**Locating the pressure at which W4Si3Ge5 (Imm2) reaches a target density**

The target is a density of 11.348 g/cm³ for W4Si3Ge5 (Imm2), with a tolerance of 0.040 g/cm³. We vary the pressure and calculate each setting with r2SCAN+SOC in the unnamed plane-wave code. Only the settings 0, 5, 10 and 15 GPa can be computed, and the search is restricted to these values.

We start at 10 GPa and obtain 11.853 g/cm³. The result so far is too high, and pressure raises the density. On that basis the search continues with 5 GPa, which returns 11.605 g/cm³. Following a straight line through the last two runs leads to roughly -0.2 GPa. The closest available setting, 0 GPa, yields 11.337 g/cm³. This is within the tolerance, so the search ends here.

For reference, every run is collected in the following table in the order it was carried out.

\begin{tabular}{lr}
\hline
pressure (GPa) & density (g/cm³) \\
\hline
10 & 11.853 \\
5 & 11.605 \\
0 & 11.337 \\
\hline
\end{tabular}